We want to find the share of Al replaced by Ga at which Al2InN3 (Cmc2_1) has a volume per atom of 12.579 Å³, allowing a tolerance of 0.040 Å³. The calculations use SevenNet-0 in SevenNet 0.13.0. Only the settings 0, 25, 50, 75 and 100 % were available for the runs.

The initial setting is 100 %, and it gives 12.998 Å³. With the first run at the extreme setting and its value too high, there is no room to move outward. The search proceeds with 50 % and obtains 12.565 Å³.

This is within the tolerance, and the search ends with two runs in total. An interpolation between the calculated points places the exact value of 12.579 Å³ near 51.6 %.